We look for a minimum direct gap of 0.469 eV, within 0.100 eV, among 10 crystals of space group Fd-3m. The minimum direct gap is calculated with PBEsol in VASP 6.6.1, one candidate at a time. Each candidate comes with a known mean atomic mass, listed here:

```
candidate  mean atomic mass (u)
Co3O4                      34.4
Sn3N4                      58.9
Sc2Sn2O7                   39.9
Al2Si2O7                   20.2
CsAlS2                     56.0
Si3N4                      20.0
Ge3N4                      39.1
PbS2                       90.4
In2Ge2O7                   44.3
HfS2                       80.9
```

Earlier results for crystals of space group Fd-3m show that those with a higher mean atomic mass mostly have a smaller minimum direct gap. We use this to guide the choice.

Our first calculation is for Si3N4. It gives 3.313 eV. We are above the target. So we look for a higher mean atomic mass. Sn3N4, at 58.9 u, gives 0.469 eV. This is the crystal we were looking for.